**Selection among films that contain gallium by band gap**

Problem: from 10 films that contain gallium, find a crystal with a band gap of 2.743 eV (tolerance 0.060 eV). The band gap is computed with PBEsol in VASP for one candidate at a time.

Earlier calculations give the following values of mean nearest-neighbour distance for the candidates.

| candidate | crystal structure | film | mean nearest-neighbour distance (Å) |
|---|---|---|---|
| AlGa2Sb3(100) | Imm2 | 6.5 Å | 2.651 |
| GaIn2As2P(11-20) | P3m1 | 4.2 Å | 2.454 |
| GaBSb2(11-20) | P3m1 | 4.0 Å | 2.296 |
| Ti2Ga3Si3(100) | – | 8 Å, Si at the surface | 2.596 |
| AlGa2As2N(100) | Imm2 | 5.6 Å | 2.175 |
| Ga2InSbP2(11-20) | P3m1 | 6.1 Å | 2.447 |
| GaN(110) | zinc blende | 7.9 Å | 1.900 |
| GaInN2(100) | Pmn2_1 | 8.4 Å | 1.955 |
| AlGaO3(10-11) | R-3 | 16.1 Å | 1.849 |
| Al2GaNi2(11-20) | P3m1 | 4.0 Å | 2.403 |

For films that contain gallium, earlier results suggest that a larger mean nearest-neighbour distance usually comes with a smaller band gap, so the choice follows that trend. The calculation for AlGa2Sb3(100), the first candidate, gives a band gap of 0.000 eV. This is too low, so a crystal with a smaller mean nearest-neighbour distance is taken next: GaN(110), with 1.900 Å. It gives 1.539 eV. The value is too low. Moving to a smaller mean nearest-neighbour distance, we calculate AlGaO3(10-11), whose mean nearest-neighbour distance is 1.849 Å, and obtain 2.711 eV. Since this value is within the tolerance of the target, the crystal is the one sought, found after three runs.